Screening films that contain tellurium for a target electron affinity

Sought is the one among 8 films that contain tellurium whose electron affinity equals 3.86 eV within 0.04 eV. Each candidate is calculated in turn with PBEsol using SIESTA. Before these calculations, all structures had been relaxed with r2SCAN. Known values of band gap, from earlier calculations, are collected in the table below for all candidates.

```
candidate,crystal structure,film,band gap (eV)
ZnHg2Te3(010),Imm2,20.0 Å,0.59
Cd3TeSe2(110),Cmc2_1,8.7 Å,1.65
Zn2CdHg2Te5(010),Imm2,4.5 Å,1.91
CdHgTeS(11-20),R3m,4.4 Å,1.99
Zn4HgTe5(11-20),R3m,4.4 Å,2.34
HgCdTe2(110),Pmc2_1,11.9 Å,0.95
Zn5TeSeS3(010),Imm2,3.9 Å,2.23
Sc2GeTe4(100),I-4m2,5.8 Å,0.75
```

Among films that contain tellurium, a larger band gap has mostly gone with a smaller electron affinity in earlier results, and the search uses this as a guide.

For Zn2CdHg2Te5(010), the first candidate, the result is 3.21 eV. Since the result is too low, the next candidate has a smaller band gap. Sc2GeTe4(100), with 0.75 eV, gives 4.17 eV. A straight line through the last two results puts the target at a band gap of about 1.12 eV. Of the candidates left, HgCdTe2(110) comes nearest (0.95 eV), and it gives 4.15 eV. Since the result is too high, the next candidate has a larger band gap. Cd3TeSe2(110), with 1.65 eV, gives 4.08 eV. For a target of 3.86 eV, the expected band gap range is 1.65 eV to 1.91 eV, given the results so far and the rule that steered the search. Among the candidates not yet tried, none lies in it. The closest computed value is 4.08 eV, belonging to Cd3TeSe2(110).